We go through 9 crystals that contain gold one at a time, computing the density with PBE in VASP 6.6.1, until one lands within 0.40 g/cm³ of 9.14 g/cm³.

The mean atomic mass is already known for every candidate:

| candidate | structure | mean atomic mass (u) |
|---|---|---|
| Au2Pt | Cmcm | 196.34 |
| AuSn2BiO6 | Pmm2 | 73.94 |
| CuAuSn2 | Imm2 | 124.48 |
| CoAuSe4 | P2_1/c | 95.30 |
| Rb5Au3 | P3m1 | 127.28 |
| InAu9SnSb | P4mm | 177.34 |
| KAu4Ge2 | I4/mcm | 138.89 |
| CsRbAu2Se2 | Amm2 | 128.38 |
| Li2Zn2AgAu | P-6m2 | 74.91 |

Earlier results for crystals that contain gold show that those with a higher mean atomic mass mostly have a higher density. This guides the choice of candidates.

Starting candidate Rb5Au3. Result: 3.69 g/cm³. Below target, so a higher mean atomic mass is next: InAu9SnSb (177.34 u) gives 15.08 g/cm³. We fit a straight line to the last two results and find a mean atomic mass of about 151.23 u. Among the rest, KAu4Ge2 (138.89 u) is nearest. It gives 10.16 g/cm³. The linear estimate from the last two results points to a mean atomic mass near 130.92 u. The closest remaining candidate is CsRbAu2Se2, at 128.38 u. Result: 5.65 g/cm³. End of search: four runs give no match. Going by the rule and the results, the wanted crystal needs a mean atomic mass from 128.38 u to 138.89 u. The remaining candidates all lie outside that window, and KAu4Ge2 comes closest with 10.16 g/cm³.